Target ionisation energy: a search among films with (111) faces

We are looking among 15 films with (111) faces for one with an ionisation energy of 5.0 eV, give or take 0.2 eV. Candidates are calculated one by one with r2SCAN in GPAW. Earlier calculations give the following band gap for each candidate.

```
candidate	crystal structure	film	band gap (eV)
Rb2S(111)	antifluorite	4.5 Å	2.098
Cs2ZrI6(111)	Fm-3m	20.0 Å	2.174
Mg2Ge(111)	antifluorite	14.7 Å	0.716
Ag2O(111)	Pn-3m	11.1 Å	0.567
Ca3Cl2F4(111)	–	9 Å, Cl at the surface	6.104
Si(111)	diamond	6.3 Å, H-capped	1.647
Sn(111)	diamond	15.1 Å, H-capped	0.205
SrF2(111)	fluorite	9.9 Å	7.197
Cs2TeI6(111)	Fm-3m	20.1 Å	1.702
Rb2TeCl6(111)	Fm-3m	18.3 Å	2.822
Cs2SnI6(111)	Fm-3m	20.0 Å	0.612
Ba2Si(111)	antifluorite	4.6 Å	0.373
Cs2SnCl6(111)	Fm-3m	6.0 Å	3.519
BaCl2(111)	fluorite	16.7 Å	6.051
K2S(111)	antifluorite	17.0 Å	2.577
```

Earlier work on films with (111) faces gives a useful rule of thumb: larger band gap, mostly higher ionisation energy. That is what steers the next pick.

The first candidate is Cs2SnI6(111), and its ionisation energy comes out at 5.9 eV. Since the value is too high, we try Sn(111), which has a smaller band gap of 0.205 eV. Result: 4.6 eV. Below target, so on to Ag2O(111), where the band gap is larger (0.567 eV). It gives 5.1 eV. This is the crystal we were looking for, so the search stops after three runs.